Searching crystals that contain aluminium for a target formation energy

The question here is which of 12 crystals that contain aluminium has a formation energy of -0.51 eV/atom, within 0.05 eV/atom. The formation energy is calculated with rev-vdW-DF2 in CP2K, one candidate at a time. Earlier calculations give the volume per atom for every candidate, as shown in the following table.

```
candidate,structure,volume per atom (Å³)
AlIn2Sb3,Cm,34.317
Hf2AlC,P6_3/mmc,16.438
Al3SbAs2,Imm2,25.597
Sc2Al2GaN5,C2/m,9.938
LaAlSi,I4_1md,22.902
AlIn4N5,R3m,15.027
YSc2Al2N5,C2/m,10.970
Al3BN4,P-43m,9.347
AlIn4As5,R3m,28.343
AlPbTe3,P-31m,32.762
Al2CS,R-3m,12.151
Al3GaInB3N8,Pm,9.449
```

Among crystals that contain aluminium, a larger volume per atom has mostly gone with a higher formation energy in earlier results. We use this to pick the next candidate.

Starting with Al3GaInB3N8, we obtain -0.89 eV/atom.

Too low. Moving to a larger volume per atom, the search takes AlIn4N5, at 15.027 Å³, which returns -0.26 eV/atom.

A straight line through the last two results puts the target at a volume per atom of about 12.814 Å³. Of the remaining candidates, Al2CS comes nearest (12.151 Å³), and it gives -0.50 eV/atom.

The search therefore ends with this crystal.